Using r2SCAN+D3(BJ) in VASP, the maximum zone-centre phonon frequency without LO shift is calculated candidate by candidate until one of the 11 crystals of space group P6_3/mmc comes within 10.0 cm⁻¹ of 445.6 cm⁻¹.

Earlier calculations give the mean nearest-neighbour distance for every candidate, as listed here.

| candidate | mean nearest-neighbour distance (Å) |
|---|---|
| InS | 2.5203 |
| InSe | 2.6440 |
| SnS2 | 2.6094 |
| TaS2 | 2.4667 |
| GeC | 1.8533 |
| VS2 | 2.3511 |
| WS2 | 2.4050 |
| MoS2 | 2.4003 |
| WSe2 | 2.5304 |
| VTe2 | 2.7058 |
| InTe | 2.8139 |

The choice of candidates follows a pattern seen in earlier results for crystals of space group P6_3/mmc: a larger mean nearest-neighbour distance mostly comes with a lower maximum zone-centre phonon frequency without LO shift.

For InTe, the first candidate, the result is 207.1 cm⁻¹.

The result falls short of the target. Moving to a smaller mean nearest-neighbour distance, the next candidate is TaS2 (2.4667 Å), which gives 407.1 cm⁻¹.

A straight line through the last two results puts the target at a mean nearest-neighbour distance of about 2.3999 Å. Of the remaining candidates, MoS2 comes nearest (2.4003 Å), and it gives 475.8 cm⁻¹.

The last two results, joined by a straight line, point to a mean nearest-neighbour distance near 2.4295 Å. Next is WS2, whose mean nearest-neighbour distance of 2.4050 Å is the closest remaining. The result is 443.6 cm⁻¹.

That makes it the crystal sought, and the search stops after four runs.